The aim here is to find the biaxial strain in the (0001) plane at which the minimum direct gap of SrCeO3 (P3m1) comes to 2.444 eV, within 0.005 eV. Each step is a PBEsol+U calculation run in the unnamed code. Since calculations could be done at -3, -2, -1 and 0 % only, the question must be answered among these values.

The search opens with a run at 0 %, which gives 2.387 eV. The first run used a setting at the end of the available range, and its result was too low. Only settings on one side therefore remain, and the next to try is -2 %, which gives 2.486 eV.

The linear estimate from the last two runs is about -1.2 %. The nearest setting we can use is -1 %, giving 2.444 eV. Since this is within the tolerance of the target value, the search is complete after three runs.